### The lattice parameter c of PbO2 (rutile) and the share of Pb replaced by Hf needed to hit the target

I wanted to find the share of Pb replaced by Hf at which PbO2 (rutile) has a lattice parameter c of 3.3922 Å (tolerance 0.0080 Å), so I ran the unnamed code with PBEsol at several settings. Runs are possible only at 0, 25, 50, 75 and 100 %.

At 100 %, the first result was 3.2097 Å. The value from my first run was too low, and that run had used the last setting available in that direction. That left one side only, so I tried 75 % and got 3.2577 Å. A linear estimate from the two latest runs gives about 5 %. The nearest available setting is 0 %, and there the result was 3.4085 Å. The target lies between the results at 0 % and 75 %, so I tried 50 %, which is between them. It gave 3.3343 Å. The results at 0 % and 50 % enclose the target, and a run at 25 % between them gave 3.3699 Å. I could not find a setting within the tolerance. The target, 3.3922 Å, lies between what I got for 0 % and for 25 %, which are next to each other in the list. 0 % is closer, with 3.4085 Å, and linear interpolation suggests the target would be reached near 11 %.

Listed in the order I made them, these are all the runs mentioned above.

| share replaced (%) | c (Å) |
|---|---|
| 100 | 3.2097 |
| 75 | 3.2577 |
| 0 | 3.4085 |
| 50 | 3.3343 |
| 25 | 3.3699 |